**Finding the pressure that gives Mg3CdO4 (Pm-3m) the right lattice parameter a**

The question is which pressure gives Mg3CdO4 (Pm-3m) a lattice parameter a of 4.4299 Å, within a tolerance of 0.0030 Å. Each step is a calculation with CHGNet 0.3.0, carried out in the chgnet package. Runs are available at 0, 1.5, 3, 4.5 and 6 GPa and at no other settings.

At 0 GPa, the opening run comes out at 4.4442 Å. So far the result is too high. Physics offers a guide here: pressure usually shortens the lattice parameters. Following that hint, the next run uses 1.5 GPa and yields 4.4289 Å. That falls inside the tolerance, which brings the search to a close.